## Control of the band gap of Mg2Ge (antifluorite) by isotropic strain

The question was at which isotropic strain the band gap of Mg2Ge (antifluorite) comes to 0.08 eV, within 0.01 eV. We answered it with PBE calculations in the unnamed code. Runs can be performed at -2.96, 0, +0.44, +1.44, +2.1 and +2.69 %, and at no other setting.

The first run, at 0 %, gave 0.17 eV. Since one run alone gives no direction and the value was too high, a second run followed at +0.44 %. It yielded 0.18 eV. Drawing a straight line through the last two results gives about -3.96 % for the target. The closest setting available, -2.96 %, gave 0.08 eV. This run, at -2.96 %, gave 0.08 eV and met the target. In total, the search took three runs.